Which of the crystals of space group Cm that contain sulfur has the wanted formation energy

Question: which of 12 crystals of space group Cm that contain sulfur has a formation energy of -0.3913 eV/atom, within 0.0500 eV/atom? We calculate the formation energy with PBE in SIESTA 5.4.2, one candidate at a time.

For every candidate, the volume per atom is available from earlier calculations. They are listed below.

| candidate | volume per atom (Å³) |
|---|---|
| Mg2SeS | 25.45 |
| Ge3TeSeS | 25.54 |
| Cd4Se3S | 29.02 |
| Zn2SeS | 21.74 |
| Zn4Se3S | 23.23 |
| Mg5Zn3TeSeS6 | 24.09 |
| Au2As2TeSe2S3 | 27.82 |
| Zn3Cd2SeS4 | 23.39 |
| Zn3HgS4 | 22.10 |
| CdHgS2 | 26.70 |
| Mg8TeSeS6 | 25.30 |
| ZnCd4SeS4 | 25.71 |

The choice is guided by earlier results for crystals of space group Cm that contain sulfur, in which a larger volume per atom mostly meant a higher formation energy.

The first run, for Mg5Zn3TeSeS6, gives -1.0980 eV/atom. The result is below the target, so we move to a larger volume per atom. Au2As2TeSe2S3 has 27.82 Å³ and gives 0.0778 eV/atom. A linear estimate puts the required volume per atom at about 26.33 Å³. Among the remaining crystals CdHgS2, at 26.70 Å³, is nearest. Its result is -0.5093 eV/atom. After three runs, the search ends without a match. The rule behind the search, together with the results, puts the volume per atom of the wanted crystal between 26.70 Å³ and 27.82 Å³, and no candidate we have not yet tried lies in that interval. The nearest result was for CdHgS2, with -0.5093 eV/atom.